Using r2SCAN+rVV10 in VASP 6.6.1, we search for the pressure that gives ZrHf2Se6 (P-31m) a volume per atom of 24.25 Å³, within a tolerance of 0.10 Å³. Only the settings 0, 1.5, 3 and 6 GPa can actually be computed here.

At 0 GPa, the first result is 25.36 Å³.

So far the result is too high. We know that pressure lowers the volume per atom. That points us to 1.5 GPa, and this run gives 24.31 Å³. This is within the tolerance, and no further runs are needed.